# Adjusting the pressure to set the density of SrCuPbO3 (Imm2)

Let us ask at what pressure the density of SrCuPbO3 (Imm2) equals 7.57 g/cm³, allowing a tolerance of 0.03 g/cm³. The answer comes from calculations with PBE+D3, made in CP2K 2026.2. We are restricted to the settings 0, 2.5, 5 and 10 GPa, since these are the only ones for which calculations can be run.

The first run, at 0 GPa, gives 7.38 g/cm³. The value so far is too low. Since pressure raises the density, the next setting lies on the side that corrects this, and it is 2.5 GPa. It gives 7.57 g/cm³. That is within the tolerance, and the search stops here.